Which strain along [0001] under uniaxial stress gives SiGe3 (P-6m2) the density we want

Using Tersoff in LAMMPS 22 Jul 2025, we look for the strain along [0001] under uniaxial stress at which SiGe3 (P-6m2) reaches a density of 4.62 g/cm³, allowing 0.01 g/cm³ either way. The available settings are -3, -1.5, 0, +1.5 and +3 %, and no others can be run.

We start at 0 % and get 4.66 g/cm³. Running +3 % next gives 4.56 g/cm³. The choice of side comes from the fact that stretching a crystal usually lowers its density, and the value before it was too high. The last two runs, joined by a straight line, point to about +1.2 %. So we take +1.5 %, the closest available setting, which gives 4.61 g/cm³. This falls inside the tolerance, so the search is finished.

The table below collects every run from this page, in the order they were made.

```
strain (%),density (g/cm³)
0,4.66
3,4.56
1.5,4.61
```